# Crystals of space group P-3m1 screened for minimum direct gap

I used r2SCAN+rVV10 in VASP 6.6.1 to find which of 9 crystals of space group P-3m1 reaches a minimum direct gap of 2.170 eV. The tolerance was 0.060 eV, and each run covered one candidate. Before these calculations, the structures were relaxed with r2SCAN+D3(BJ).

Each candidate's mean atomic mass is already available. I list them below.

```
candidate  mean atomic mass (u)
HfSn4Se10                  96.2
Mo2Se3S                    76.8
Sc2CdSnO6                  41.7
ZnHgSe2                   106.0
PtSeS                     102.0
Mo2SeS3                    61.2
ZrMo2O8                    37.4
GaInSe2                    85.6
TiSb2O6F2                  38.7
```

I went by a trend seen in earlier results for crystals of space group P-3m1. Those with a higher mean atomic mass mostly have a smaller minimum direct gap. I started with Sc2CdSnO6, which gives 0.781 eV. The value is too low. Next came ZrMo2O8, with a lower mean atomic mass of 37.4 u. That gives 3.653 eV. A straight line through the last two points suggests a mean atomic mass of about 39.6 u. So I took TiSb2O6F2, at 38.7 u, the closest remaining match. That gives 2.162 eV. That matches the target of 2.170 eV. The search ends with this crystal, after three runs.